This section looks for a minimum direct gap of 6.70 eV, within 0.20 eV, among 10 crystals that contain hydrogen. We compute the minimum direct gap of each candidate separately, with PBE0@PBE in GPAW 26.7.0. A separate relaxation with r2SCAN gave the crystal structures used here. The known mean atomic mass of the candidates is as follows.

\begin{tabular}{lrr}
\hline
candidate & structure & mean atomic mass (u) \\
\hline
NaHSO4 & P2\_1/c & 17.15 \\
BaH2 & Pnma & 46.45 \\
CaGaGeH & P3m1 & 45.86 \\
BaH2 & P6\_3/mmc & 46.45 \\
KHF2 & I4/mcm & 19.53 \\
K2HBrO & P2\_1/m & 35.02 \\
H4BrN & P-43m & 16.32 \\
SnP2H5CI3 & Amm2 & 48.20 \\
SnAs2H5CI3 & Amm2 & 55.53 \\
BaH2 & rutile & 46.45 \\
\hline
\end{tabular}

In earlier results for crystals that contain hydrogen, the mean atomic mass and the minimum direct gap mostly move in opposite directions. A higher mean atomic mass thus points to a smaller minimum direct gap. This guides the choice.

1. We start with CaGaGeH. The calculated minimum direct gap is 2.24 eV.
2. The result is too low. We turn to a lower mean atomic mass and choose KHF2 (19.53 u). It yields 10.25 eV.
3. From the last two results, a linear estimate gives a mean atomic mass of about 31.20 u. Among the remaining crystals, K2HBrO is nearest, at 35.02 u. The calculation gives 6.06 eV.

The search ended without a match. The results so far and the search rule place the wanted crystal at a mean atomic mass between 19.53 u and 35.02 u. No untried candidate falls in that range. The closest result was that of K2HBrO, at 6.06 eV.